## A crystal with the target longitudinal speed of sound among crystals of space group Pmm2

This entry records a search among 8 crystals of space group Pmm2 for a longitudinal speed of sound of 3.8 km/s, within 0.1 km/s. I run PET-OMat-S in UPET for one candidate at a time. Each candidate is listed with its mean atomic mass, known beforehand.

| candidate | mean atomic mass (u) |
|---|---|
| MnNi4Pt2Ru | 98 |
| Fe2NiPt | 91 |
| PdIrSi2 | 89 |
| AlGaIn2Sb4 | 102 |
| TaNbMo2P4 | 74 |
| InAg6Sn | 110 |
| NiAg3 | 96 |
| TaNbP2 | 84 |

The choice is guided by earlier results for crystals of space group Pmm2, where a higher mean atomic mass has mostly come with a lower longitudinal speed of sound.

For Fe2NiPt, the first candidate, I get 4.7 km/s. That is too high, so I take a crystal with a higher mean atomic mass: MnNi4Pt2Ru, with 98 u. It gives 4.8 km/s. Against the rule of thumb, MnNi4Pt2Ru takes the value further from the target. So the mean atomic mass is not the only factor, and the search continues. To bring the value down I go to a higher mean atomic mass: InAg6Sn at 110 u gives 3.1 km/s. Going by a straight line through the last two results, the target lies near a mean atomic mass of 105 u. The closest remaining candidate is AlGaIn2Sb4, at 102 u, which gives 3.7 km/s. That matches the target of 3.8 km/s, so the search ends here after four runs.